This search targets a mean nearest-neighbour distance of 2.214 Å (within 0.002 Å) for Y2Sc2AlInN6 (P2/m), varying the biaxial strain in the (001) plane. All runs use PET-OMAD-S+D3(BJ) in UPET. Runs can be performed at -4.5, -3, -1.5 and 0 %, but not at any intermediate setting.

At 0 %, the first result is 2.245 Å.
The result so far is too high. Since stretching a crystal usually moves its atoms apart, we move to -3 %, which gives 2.215 Å.
This matches the target of 2.214 Å within the tolerance, so the search ends.